# Searching over the pressure for a target mean nearest-neighbour distance in MgZnO2 (P-4m2)

This section shows how the pressure needed for a mean nearest-neighbour distance of 1.9205 Å in MgZnO2 (P-4m2) can be found by calculation. We accept a deviation of 0.0030 Å and use AM05 in ABINIT. The available settings are limited to 0, 4, 8 and 12 GPa, and the answer must be sought among these.

A first calculation is made at 0 GPa. The result is 1.9737 Å. The current value is too high. From physics we expect the following: pressure usually brings the atoms closer together. Following this, we continue with 4 GPa and obtain 1.9540 Å. If we draw a straight line through the last two runs, it meets the target at roughly 10.8 GPa. We therefore take the nearest available setting, 12 GPa, and obtain 1.9213 Å. With this result the target is met within the tolerance. In total the search required three runs.

To close this part, the runs are shown once more in a single table, in the order in which they were done.

| pressure (GPa) | mean nearest-neighbour distance (Å) |
|---|---|
| 0 | 1.9737 |
| 4 | 1.9540 |
| 12 | 1.9213 |